### Finding the right thickness of a film with (001) faces for a chosen minimum direct gap in YSc2N3 (Cmcm)

We look for the thickness of a film with (001) faces that gives YSc2N3 (Cmcm) a minimum direct gap of 0.64 eV, within 0.03 eV. Each run is an r2SCAN calculation in VASP. Runs were possible at a fixed set of settings only. These were 4.7, 7, 9.3 and 11.7 Å.

The first run is at 7 Å. It gives 0.77 eV. That is too high. One run does not show which way to go, so we try 9.3 Å. It gives 0.63 eV. That meets the target of 0.64 eV, so the search is over.